## KCl (rock salt): finding the right uniaxial strain along z for a target pressure

This search looks for the uniaxial strain along z that brings the pressure of KCl (rock salt) to 0.26 GPa (tolerance 0.04 GPa). Calculations use PBE in the unnamed plane-wave code. The available settings are limited to -3, -2.5, -2, -1.5, -1, -0.5, +0.5, +1, +1.5, +2, +2.5 and +3 %, and the answer must be sought among these.

The first run, at −3 %, gives 0.58 GPa.

−2.5 % is the next setting to try, since the current value is too high and stretching a crystal lowers the pressure in it. It comes out at 0.47 GPa.

The linear estimate says about −1.55 %. We ran the nearest available setting, −1.5 %, and got 0.27 GPa.

Close enough to 0.26 GPa, so we're done.

To keep track, the runs just described are listed here in the order they were made.

| strain (%) | pressure (GPa) |
|---|---|
| −3 | 0.58 |
| −2.5 | 0.47 |
| −1.5 | 0.27 |